Adjusting the biaxial strain in the (11-20) plane to set the minimum direct gap of MgSiO3 (R-3)

For MgSiO3 (R-3), we searched for the biaxial strain in the (11-20) plane yielding a minimum direct gap of 6.05 eV within 0.05 eV, with each run calculated at the LDA level in Quantum ESPRESSO. The crystal structures used in these calculations had previously been relaxed at the HSE06 level. Runs can be carried out only at -3, -1.5, 0, +1.5 and +3 %, with no intermediate settings.

The search starts at 0 % with a result of 6.35 eV.
The result lies above the target. Because the direction of change is not yet known, a second run at -1.5 % was performed, which gives 6.53 eV.
From a straight line through the last two points, the target should lie at roughly +2.5 %. The run at +3 %, the nearest setting available, yields 5.68 eV.
According to a linear estimate from the last two runs, the target is reached at about +1.0 %. At +1.5 %, the closest available setting, we find 6.06 eV.
Since this is within the tolerance, the search is complete after four runs.